# Matching a wanted band gap within a set of crystals that contain zinc

This search looks among 10 crystals that contain zinc for one with a band gap of 0.66 eV, within 0.07 eV. Candidates are calculated one by one with AM05+U in VASP 6.6.1. The crystal structures were relaxed beforehand with another method, r2SCAN. The candidates and their known mean atomic masses are listed below.

| candidate | structure | mean atomic mass (u) |
|---|---|---|
| CaZnC2O6 | R-3 | 22.55 |
| Zn2CdS3 | I-4m2 | 56.56 |
| Mg4ZnNi3O8 | P-6m2 | 29.17 |
| Zn3Cd2Se2S3 | R3m | 67.51 |
| Mg2ZnNiO4 | Pm | 29.58 |
| MgZnO2 | P3m1 | 30.42 |
| Zn3HgSe4 | Cm | 89.08 |
| ZnHg3Se4 | Cm | 122.88 |
| Mg4Zn3NiO8 | P3m1 | 30.00 |
| ZnSe | wurtzite | 72.18 |

We choose candidates using a trend in earlier results for crystals that contain zinc. In these, the band gap is mostly smaller when the mean atomic mass is higher. Zn2CdS3 is the first candidate. It gives 1.80 eV. This is too high, so the next candidate has a higher mean atomic mass: Zn3HgSe4, with 89.08 u. It gives 0.63 eV. This is the crystal we were looking for. No more candidates are needed.